Calculations with PBEsol in VASP 6.6.1 were used to find the biaxial strain in the (0001) plane that brings the density of LiMg2Mn3O8 (R3m) to 4.418 g/cm³ within 0.010 g/cm³. The computed settings are restricted to -3.6, -2.4, -1.2 and 0 %.

The search starts at 0 %, with a result of 4.210 g/cm³. The value obtained so far is too low, and stretching a crystal usually lowers its density. The search therefore moved to -2.4 %, where the result is 4.347 g/cm³. Drawing a straight line through the last two points places the target at about -3.6 %. The run at -3.6 %, the nearest available setting, gives 4.419 g/cm³. This meets the target within the tolerance, so the search terminates.